So for ZrHfTi2S8 (P3m1), we're looking for the biaxial strain in the (0001) plane where the density comes out at 4.135 g/cm³, within 0.010 g/cm³. The runs are PBE+D3(BJ), done in VASP. Runs are possible at 0, +1.5, +3 and +4.5 %. That's the full list.

The first run is at 0 %, and it gives 4.327 g/cm³. So far the value is too high. We know that stretching a crystal usually lowers its density. So the next setting is +3 %. It gives 4.132 g/cm³. Close enough to 4.135 g/cm³. We can stop. If we interpolate between the runs, we'd hit exactly 4.135 g/cm³ at about +2.95 %.